Goal: the pressure at which the lattice parameter b of Zr3Ag3Hg2 (Pmm2) reaches 5.901 Å, within 0.006 Å. Calculations with PET-MAD-S 1.6 in UPET answer this. The available settings are limited to 0, 2, 4 and 8 GPa.

The first run, at 0 GPa, gives 5.965 Å. It is known that pressure usually shortens the lattice parameters. With the value too high, the next setting is 4 GPa, and it gives 5.905 Å. This is close enough to the target, and the search ends after two runs.